Density of TiSn3Se4S4 (P3m1) against strain along [0001] under uniaxial stress, aiming for a target value

The question is at what strain along [0001] under uniaxial stress the density of TiSn3Se4S4 (P3m1) reaches 5.030 g/cm³, to within 0.008 g/cm³. It is answered by calculations with PBE+D3(BJ) in VASP 6.6.1. The set-up allows -2, -1, 0, +1 and +2 % only, so any answer has to come from one of these.

Starting at 0 %, the result is 5.066 g/cm³. +2 % was chosen next because stretching a crystal usually lowers its density and the last value was too high. It comes out at 4.983 g/cm³. By a linear estimate the target sits at about +0.9 %, so the next run is at the nearest available setting, +1 %. Result: 5.025 g/cm³. That is within the tolerance of the target, so the search stops here after three runs.